Films that contain boron with a given surface energy

Which of 17 films that contain boron has a surface energy of 1.01 J/m², within 0.10 J/m²? The surface energy is calculated with PBEsol in Quantum ESPRESSO, one candidate at a time. The following values of mean nearest-neighbour distance come from earlier calculations on the candidates.

```
candidate,crystal structure,film,mean nearest-neighbour distance (Å)
MoB2(11-20),P6/mmm,4.5 Å,1.9339
B4PN3(11-20),P3m1,6.7 Å,1.5578
FeNiB(010),Ima2,5.0 Å,2.0010
Mn2AlB2(100),Cmmm,8.6 Å,1.9964
MnB(001),Pnma,8.1 Å,1.9258
Al2B3N5(100),C2,6.3 Å,1.5338
AlGaB2N4(11-20),P3m1,7.2 Å,1.5980
ZrBeB(11-20),P-6m2,5.1 Å,2.0596
Fe2B(101),I4/mcm,6.4 Å,2.0490
ScBC(11-20),P6_3/mmc,7.3 Å,1.8860
B5Sb2AsP2(11-20),R3m,3.4 Å,1.9491
GaBN2(11-20),R3m,5.8 Å,1.5600
NiB(100),Cmcm,8.7 Å,1.8979
BeAlB(110),half-Heusler,5.2 Å,2.0920
MnCoB2(100),Pmn2_1,4.5 Å,1.9384
BP(110),zinc blende,19.2 Å,1.9405
InBAsN(11-20),R3m,3.5 Å,1.7301
```

Within films that contain boron, earlier data link a larger mean nearest-neighbour distance with a higher surface energy in most cases. This guides the choice, and the rule is not applied beyond films that contain boron.

The search begins with GaBN2(11-20), whose surface energy comes out at 0.49 J/m². Below target, so a larger mean nearest-neighbour distance is needed. AlGaB2N4(11-20), at 1.5980 Å, gives 0.93 J/m². The search stops here, since this crystal meets the target. Total: two runs.